## Search among crystals of four elements for a specified longitudinal speed of sound

The aim is to find which of 10 crystals of four elements has a longitudinal speed of sound of 3.31 km/s, to within 0.10 km/s. The longitudinal speed of sound is calculated for one candidate at a time with PET-MAD-S 1.6 in UPET 0.3.1.

Earlier calculations give the following values of volume per atom for the candidates.

```
candidate,volume per atom (Å³)
Zr2TaC2N (I4/mmm),12.2
NbWSi2Ge2 (P4mm),14.7
Hf2SiGeO8 (C2/m),10.5
Na2SrPbS4 (I-42m),26.1
Cd2Sn2BiSb3 (C2),35.6
Zn2Cd3Se2S3 (Cm),24.1
BeGeTeC (I2_12_12_1),16.8
AlInBiAs (Pmm2),30.0
AuPdSnBi (P3m1),23.0
ZrHf2Nb2N5 (I4mm),11.4
```

Earlier results for crystals of four elements show that those with a larger volume per atom mostly have a lower longitudinal speed of sound, and this guides the choice of candidates.

A first calculation, for NbWSi2Ge2, returns 6.34 km/s.

The result lies above the target. The next choice, Na2SrPbS4, has a larger volume per atom of 26.1 Å³ and gives 3.47 km/s.

Since the result is above the target, AlInBiAs is chosen next for its larger volume per atom of 30.0 Å³. Its result is 3.77 km/s.

The rule of thumb fails for AlInBiAs, whose result lies further from the target, so the volume per atom cannot be all that matters. The search continues from here. With the value above the target, a candidate with a larger volume per atom is needed, and Cd2Sn2BiSb3 (35.6 Å³) gives 3.27 km/s.

That matches the target of 3.31 km/s to within tolerance, so this crystal is the one sought, found after four runs.